At which pressure does KScSn2O6 (P4/mmm) reach a mean nearest-neighbour distance of 2.1200 Å, within 0.0020 Å? MACE-MPA-0+D3(BJ) calculations in MACE answer this. Only the settings 0, 4, 8 and 12 GPa are available for runs.

The first run, at 0 GPa, gives 2.1607 Å. The value is too high. Since pressure usually brings the atoms closer together, the next setting is 4 GPa, which gives 2.1456 Å.

A linear estimate puts the target at about 10.8 GPa, so 12 GPa is next and gives 2.1192 Å. This meets the target: 12 GPa gives 2.1192 Å, after three runs.